## Which biaxial strain in its plane gives TaS2 (single layer) the wanted mean nearest-neighbour distance

This search finds the biaxial strain in its plane that gives TaS2 (single layer) a mean nearest-neighbour distance of 2.4913 Å, within 0.0010 Å. Each run is a PBE calculation in Quantum ESPRESSO. Only the settings 0, +0.8, +1.6 and +3.2 % can be computed.

Run one, at +0.8 %: 2.4858 Å.

So far the result is too low. Because stretching a crystal usually moves its atoms apart, the search moves to +1.6 %. The result there is 2.4909 Å.

The value falls within the tolerance, and no further runs are needed.